Crystals that contain niobium: screening for a target maximum zone-centre phonon frequency without LO shift

Target for this search: a maximum zone-centre phonon frequency without LO shift of 733.0 cm⁻¹, within 20.0 cm⁻¹, among 13 crystals that contain niobium. The candidates are calculated one by one with PBEsol in SIESTA.

The mean atomic mass of each candidate, known beforehand, is given in the table below.

| candidate | structure | mean atomic mass (u) |
|---|---|---|
| TaNb2N3 | R32 | 68 |
| NbCd2C2 | Imm2 | 68 |
| Cs2TaNbO6 | Fm-3m | 64 |
| KNaNbBiO6 | Pmmm | 46 |
| Rb2NbCl6 | Fm-3m | 53 |
| NbPt | R-3m | 144 |
| NbFeSb | half-Heusler | 90 |
| NbPt | CsCl type | 144 |
| Nb2CN | P-3m1 | 53 |
| KNbS3 | Amm2 | 46 |
| KNaTaNbO6 | Pmmm | 43 |
| NbCu3Te3Se | R3m | 93 |
| NbGa3 | I4/mmm | 76 |

For crystals that contain niobium, previous results indicate that the maximum zone-centre phonon frequency without LO shift is mostly lower when the mean atomic mass is higher. This is used to order the candidates.

For Rb2NbCl6, the first candidate, the calculation gave 340.1 cm⁻¹. As the value is too low, the search moved to a lower mean atomic mass, choosing KNaTaNbO6 (43 u). The calculation gave 902.4 cm⁻¹. The value lies above the target. The next calculation was for KNaNbBiO6, which has a higher mean atomic mass (46 u), and the result was 746.0 cm⁻¹. The result matches the target of 733.0 cm⁻¹, so this is the crystal that was looked for. The search took three runs.